We want to find the strain along [0001] under uniaxial stress at which Ni3Sn2S2 (R-3m) has a phonon-limited resistivity at 300 K of 44.35 μΩ cm, give or take 0.60 μΩ cm. To get there, we run PBEsol in the unnamed code. We can only run it at -2.4, -1.2, 0, +1.2 and +2.4 %, so those are the settings to pick from.

Starting at +1.2 %, we get 45.63 μΩ cm. The value is above the target, but one run doesn't tell us which way to move. At -1.2 % we get 40.91 μΩ cm. A straight line through the last two runs hits the target at about +0.5 %. The nearest setting we can use is 0 %, which gives 42.69 μΩ cm. No available setting hits the target. The results for 0 % and +1.2 %, which are next to each other, lie on either side of 44.35 μΩ cm, but both fall outside the tolerance. The closest is +1.2 %, with 45.63 μΩ cm. Linear interpolation between them gives about +0.7 %.